## Tuning the lattice parameter c of InN (wurtzite) by share of In replaced by Pb

The aim is to determine at which share of In replaced by Pb the lattice parameter c of InN (wurtzite) reaches 5.72 Å, within 0.01 Å. This is addressed with calculations at the r2SCAN level in the unnamed code. Calculations are available only at 0, 5.56, 12.5 and 25 %.

Starting at 12.5 %, the calculation gives 5.79 Å. The value lies above the target, but with only one point the direction in which to proceed is undetermined. A run at 25 % gives 5.90 Å. The last two results, joined by a straight line, point to about 4.5 %. The nearest available setting is used, at 5.56 %, and gives 5.75 Å. On a linear estimate from the last two points, the target would be met at about 1.7 %. A run at 0 %, the nearest setting available, gives 5.72 Å. The target of 5.72 Å is thus reached at 0 %, where the calculation gives 5.72 Å.